Candidates are 17 crystals of space group I-4m2. Want elastic constant C11 at 348.7 GPa, within 10.0 GPa. MACE-MPA-0 in MACE 0.3.16, one at a time. Each candidate already has a calculated formation energy. The values are below.

| candidate | formation energy (eV/atom) |
|---|---|
| GaIn2As2P | −0.266 |
| TiSiO4 | −2.928 |
| TaAl2Co | −0.191 |
| Na2LaNdO4 | −2.810 |
| AlNiAu | −0.073 |
| Ge5Sn2Pb3 | 0.166 |
| GaIn2Bi2P | −0.031 |
| BaCoPdAs2 | −0.621 |
| Mg3Te2Se | −1.006 |
| ZrSi2Ge3 | 0.178 |
| Ti3NiPt2Ge3 | −0.766 |
| NbAl2Ni | −0.302 |
| Al5SbAs2P2 | −0.446 |
| Zn4CdS5 | −0.774 |
| TaAlO4 | −3.043 |
| Ga5As4P | −0.363 |
| Si2Ge3Sn | 0.070 |

Among crystals of space group I-4m2, earlier results link a higher formation energy to a lower elastic constant C11 in most cases. The choice follows this. First calculation, Si2Ge3Sn: 106.8 GPa. This is below the target, so a crystal with a lower formation energy is next: TaAlO4, with −3.043 eV/atom. It gives 354.9 GPa. This is the one. We stop here.